# Screening films that contain tin for a target electron affinity

Using PBE in VASP, we calculate the electron affinity of 13 films that contain tin one by one until one reaches 6.28 eV within 0.10 eV.

From earlier calculations, the mean nearest-neighbour distance of each candidate is known:

| candidate | crystal structure | film | mean nearest-neighbour distance (Å) |
|---|---|---|---|
| Sn4PbSe5(100) | I4/mmm | 8.6 Å | 2.8185 |
| Cs2SnCl6(100) | Fm-3m | 3.8 Å | 2.7141 |
| SnO2(100) | rutile | 4.8 Å | 2.0348 |
| BaAg2SnSe4(001) | I222 | 4.3 Å | 2.6476 |
| SnPbSeS(11-20) | R3m | 8.5 Å | 2.7203 |
| MgSnP2(110) | I-42d | 8.4 Å | 2.5003 |
| GeSnO4(010) | P2_1/c | 9.9 Å | 1.8961 |
| HgSnPN(11-20) | P3m1 | 7.9 Å | 2.1854 |
| SiSnC2(110) | I-42d | 8.4 Å | 1.9308 |
| SnS(110) | Pnma | 3.8 Å | 2.5883 |
| PbSnS2(11-20) | R-3m | 8.4 Å | 2.6806 |
| CsRbSnBr6(110) | F-43m | 15.7 Å | 2.8990 |
| Sn3Te2Se(11-20) | P-3m1 | 8.9 Å | 2.9002 |

The choice follows a trend in earlier results for films that contain tin: a larger mean nearest-neighbour distance usually comes with a smaller electron affinity.

1. The search starts with Cs2SnCl6(100) and yields 3.95 eV.
2. Since the value lies below the target, we choose a smaller mean nearest-neighbour distance and calculate GeSnO4(010) (1.8961 Å), which gives 6.57 eV.
3. A linear estimate from the last two results suggests a mean nearest-neighbour distance of about 1.9866 Å. Among those left, SnO2(100) is closest with 2.0348 Å. Its result is 6.30 eV.

The search therefore ends with this crystal after three runs.